Search for a given Fermi velocity in crystals of the CdI2 type

Target: a Fermi velocity of 3.1 ×10⁵ m/s, within 0.1 ×10⁵ m/s, among 16 crystals of the CdI2 type. Candidates are computed in turn with LDA in GPAW. All crystal structures had been relaxed with another method, PBE+D3(BJ), before these runs. The mean atomic mass of each candidate is already known:

```
candidate  mean atomic mass (u)
NbTe2                       116
NbSe2                        84
VTe2                        102
VSe2                         70
NbS2                         52
TaTe2                       145
NiTe2                       105
VS2                          38
PtTe2                       150
HfTe2                       145
IrTe2                       149
TiSe2                        69
TaSe2                       113
NbO2                         42
TiS2                         37
SiTe2                        94
```

Among crystals of the CdI2 type, those whose mean atomic mass is higher have mostly shown a higher Fermi velocity in earlier results. The search uses this as a guide. NbTe2 comes first. Its Fermi velocity is 4.5 ×10⁵ m/s. This is too high. The next candidate should have a lower mean atomic mass. VSe2, at 70 u, gives 3.1 ×10⁵ m/s. With this result the search has found its crystal, after two runs.